For Al3AsPN (P3m1), the strain along [0001] under uniaxial stress is varied until the mean nearest-neighbour distance comes within 0.0005 Å of 2.1594 Å, with each setting calculated in Quantum ESPRESSO 7.5 at the PBE level. Runs are possible at the following settings only: -1.5, -0.75, 0, +0.75 and +1.5 %.

The initial setting is 0 %, for which the calculation gives 2.1631 Å. Because stretching a crystal usually moves its atoms apart and the current value is too high, -0.75 % is chosen for the next run. It yields 2.1619 Å.

A linear estimate places the target at about -2.31 %. Since -1.5 % is the nearest setting available, the next run is made there, with a result of 2.1597 Å. The target is thereby met within the tolerance, so no further runs are made.